The question is at which share of Ge replaced by Ti the density of GeO2 (P3_221) reaches 2.29 g/cm³, within 0.10 g/cm³. We answer it with PBEsol calculations in GPAW 26.7.0. Keep in mind that the calculations are available at 0, 33.3, 66.7 and 100 % and at no other settings.

The first run, at 66.7 %, gives 2.93 g/cm³. Since the value is too high and one run says nothing about direction, we add a run at 33.3 %, which yields 3.51 g/cm³. Since the last step went the wrong way, we go to the other side, to 100 %, and get 2.24 g/cm³. That meets the target within the tolerance, which ends the search after three runs. By interpolation between the runs, the value would hit 2.29 g/cm³ exactly at roughly 97.6 %.

For reference, every run is collected in the following table in the order it was carried out.

```
share replaced (%)	density (g/cm³)
66.7	2.93
33.3	3.51
100	2.24
```